This search looks among 11 crystals that contain tin for a mean nearest-neighbour distance of 2.9666 Å within 0.0300 Å. Each candidate is calculated in turn with PET-OMat-S in UPET. The table gives the known mean atomic mass of every candidate.

```
candidate           mean atomic mass (u)
GeSnPb14 (P-42m)                     193
Fe6Si3Ge2Sn (P3m1)                    57
Sn2TeSe (R-3m)                       111
CuAuSn (I4/mmm)                      126
Co3Cu3Sn2 (Pmm2)                      76
MgCd2SnS4 (P3m1)                      62
Ge2Sn5C3 (Imm2)                       77
VSnO4 (Cmmm)                          39
TiSn3Se4S4 (R3m)                      71
HfSnSO2 (P4/mmm)                      72
CoNi2Sn6 (I4/mmm)                     99
```

In earlier results for crystals that contain tin, mean atomic mass and mean nearest-neighbour distance mostly rise together: a higher mean atomic mass goes with a larger mean nearest-neighbour distance. This guides the choice.

The search begins with Co3Cu3Sn2, which gives 2.5952 Å.

Too low. Next is CuAuSn, whose mean atomic mass of 126 u is higher, with a result of 2.7069 Å.

The value lies below the target. A candidate with a higher mean atomic mass is needed. GeSnPb14, at 193 u, gives 2.9471 Å.

Being within the tolerance, this crystal concludes the search.